The aim is to find the thickness of a film with (11-20) faces at which the minimum direct gap of MgCd2O3 (P3m1) reaches 1.00 eV, within 0.04 eV. This is determined by calculations with PBE in the unnamed code. Calculations are available only at the following settings: 3.5, 5.2, 7 and 8.7 Å.

The search begins at 3.5 Å, where the result is 1.80 eV. At the extreme setting used first, the computed value is too high. The remaining settings lie on a single side, and 7 Å is taken next. It gives 1.17 eV.

The change was in the correct direction but insufficient. Continuing to 8.7 Å gives 0.99 eV. This value agrees with the target of 1.00 eV within the tolerance, so no further run is required.